### Which share of Sc replaced by Y gives ScN (rock salt) the longitudinal speed of sound we want

The question here is at which share of Sc replaced by Y the longitudinal speed of sound of ScN (rock salt) reaches 8.367 km/s, within 0.100 km/s. We answer it with PBEsol calculations in SIESTA. Runs can only be done at the following settings: 0, 25, 50, 75 and 100 %.

Our first run is at 0 %, with a result of 9.882 km/s. The first run already used the setting at one end of the range, and the result came out too high. That leaves only the settings on one side, so the next run uses 25 %, which gives 8.948 km/s. The last two runs, joined by a straight line, point to about 41 %. So we take 50 %, the closest available setting, which gives 8.367 km/s. This is close enough to the target of 8.367 km/s, which ends the search after three runs.

Every run from the steps above, in order:

\begin{tabular}{lr}
\hline
share replaced (\%) & longitudinal speed of sound (km/s) \\
\hline
0 & 9.882 \\
25 & 8.948 \\
50 & 8.367 \\
\hline
\end{tabular}